This section searches 13 crystals of two elements for one whose maximum zone-centre phonon frequency without LO shift is 215.0 cm⁻¹, within 10.0 cm⁻¹. Each candidate is calculated separately with PBE+rVV10L in VASP.

The candidates and their mean nearest-neighbour distances, taken from earlier calculations, are as follows.

| candidate | structure | mean nearest-neighbour distance (Å) |
|---|---|---|
| SnO | P4/nmm | 2.248 |
| Al2Pt | antifluorite | 2.569 |
| ZnNi | CsCl type | 2.495 |
| NiGe | CsCl type | 2.566 |
| Ag3Au | Cu3Au type | 2.910 |
| GaNi | CsCl type | 2.517 |
| TiAl | P4/mmm | 2.818 |
| Mg2Sn | antifluorite | 2.946 |
| CoSi2 | fluorite | 2.316 |
| HfN | rock salt | 2.263 |
| InN | rock salt | 2.346 |
| AuSn3 | Cu3Au type | 3.261 |
| La3Pb | Cu3Au type | 3.574 |

For crystals of two elements, a larger mean nearest-neighbour distance has in earlier results usually been accompanied by a lower maximum zone-centre phonon frequency without LO shift. The next candidate was selected accordingly. Starting with Al2Pt, the calculated value is 290.9 cm⁻¹. Since the result is too high, TiAl is chosen next for its larger mean nearest-neighbour distance of 2.818 Å. Its calculated value is 307.0 cm⁻¹. For TiAl, the value departs from the target against the expected trend. This shows that other factors besides the mean nearest-neighbour distance play a part. The search continues. To lower the result, a candidate with a larger mean nearest-neighbour distance is selected: AuSn3 (3.261 Å), giving 116.0 cm⁻¹. A straight line through the last two results puts the target at a mean nearest-neighbour distance of about 3.031 Å. Of the remaining candidates, Mg2Sn comes nearest, with 2.946 Å, and gives 210.8 cm⁻¹. This crystal is therefore the one sought.